We want to find the biaxial strain in the (001) plane at which NbRu3 (Cu3Au type) has a mean nearest-neighbour distance of 2.694 Å, within 0.003 Å. The runs are done with r2SCAN in the unnamed code. Keep in mind that calculations are available only at -2.4, -1.6, -0.8 and 0 %, so the answer has to be one of these settings.

A first run at 0 % gives 2.738 Å. So far the result is too high. Recall that stretching a crystal usually moves its atoms apart. Following that, we try -0.8 % next and obtain 2.716 Å. Drawing a straight line through the last two results, we expect the target at about -1.60 %. The nearest setting we can use is -1.6 %, and it gives 2.694 Å. That is within the tolerance, which ends the search after three runs.